The runs below seek the pressure at which Al2B4PN5 (P3m1) has a lattice parameter c of 19.2577 Å, within 0.1000 Å. All of them were carried out with rev-vdW-DF2 in VASP 6.6.1. Calculations in this data set can be run only at 0, 1.5, 3 and 6 GPa, and no intermediate settings are available.

The initial run is made at 0 GPa and gives 20.1857 Å.

The value so far was too high, and since pressure usually shortens the lattice parameters, the search moved to 1.5 GPa, which gave 19.2532 Å.

The result falls within the tolerance around the target 19.2577 Å, which ended the search after two runs.

Between the runs, exactly 19.2577 Å would correspond to about 1.49 GPa, as estimated by interpolation.